To find the biaxial strain in the (0001) plane at which Zn3CdS4 (P3m1) has a mean nearest-neighbour distance of 2.3576 Å (within 0.0005 Å), I ran a series of Stillinger-Weber calculations in LAMMPS. Please keep in mind that only -1, 0, +1 and +2 % can be computed. Intermediate settings are not accessible.

At 0 %, the calculation gives 2.3548 Å. At this point the result is too low. It is known that stretching a crystal usually moves its atoms apart, so the search moves to +1 %. This gives 2.3579 Å. This agrees with 2.3576 Å within the tolerance, so no further runs are needed. For reference, interpolation between the calculated points puts the exact value of 2.3576 Å at roughly +0.90 %.